At which biaxial strain in the (0001) plane does the mean nearest-neighbour distance of Y2C (R-3m) come to 2.455 Å, within 0.003 Å? This is answered with calculations in SIESTA 5.4.2, using LDA. The only settings that can be computed are 0, +1.5, +3 and +4.5 %.

The first setting tried is 0 %. The calculation gives 2.434 Å.

The current value is too low. From physics, stretching a crystal usually moves its atoms apart. The search therefore moves to +1.5 %. This run gives 2.454 Å.

This is within the tolerance of the target. The search stops here.